### SnTe (Pnma): choosing the pressure to reach a target mean nearest-neighbour distance

For SnTe (Pnma), we search for the pressure that brings the mean nearest-neighbour distance to 2.976 Å within 0.002 Å. Each run is an rVV10 calculation in the unnamed code. Only the settings 0, 1, 2, 3 and 4 GPa can be computed, and the search is restricted to these values.

We start at 1 GPa and obtain 2.998 Å. The result so far is too high, and pressure usually brings the atoms closer together. On that basis the search continues with 3 GPa, which returns 2.976 Å. That is close enough to the target of 2.976 Å, and the search stops after two runs.